**Locating the thickness of a film with (110) faces at which ZnTe (zinc blende) attains a target electron affinity**

Using GPAW at the r2SCAN level, we search for the thickness of a film with (110) faces at which ZnTe (zinc blende) attains an electron affinity of 3.106 eV, to within 0.020 eV. The settings considered here are limited to 4.3, 8.6, 12.8 and 17.1 Å.

An initial run at 12.8 Å yields 3.259 eV. The value is too high. Since one run alone does not show which way to proceed, a further run is made at 8.6 Å, which yields 3.119 eV. The result agrees with 3.106 eV to within the tolerance, so the search ends here, after two runs in total.